Among 11 crystals that contain niobium, you look for a density of 12.6 g/cm³, with a tolerance of 0.3 g/cm³. The calculations run one by one in VASP 6.6.1 with BLYP. The mean atomic mass is known for all candidates and appears in the following table.

| candidate | structure | mean atomic mass (u) |
|---|---|---|
| Nb2AlN | R-3m | 57 |
| TiNbAl2 | P4/mmm | 49 |
| NbSiAs | P4/nmm | 65 |
| TiNbSi | P-62m | 56 |
| TaNbCN | P4/mmm | 75 |
| Ta5NbN6 | P-6 | 90 |
| Nb2Ru | I4/mmm | 96 |
| ZrNbNi2 | Pm | 75 |
| TiNb2Si2 | P4/mbm | 58 |
| NbN | WC type | 53 |
| Hf3NbN4 | Pmmm | 86 |

Earlier results for crystals that contain niobium show that a higher mean atomic mass mostly goes with a higher density. We use this to choose the next candidate.

First you compute TaNbCN and get 10.8 g/cm³.

Too low, so you choose Hf3NbN4, whose mean atomic mass is higher at 86 u. The calculation gives 11.9 g/cm³.

That is too low, so the next candidate has a higher mean atomic mass: Ta5NbN6, with 90 u. It gives 12.4 g/cm³.

That matches the target of 12.6 g/cm³, and the search ends after three runs.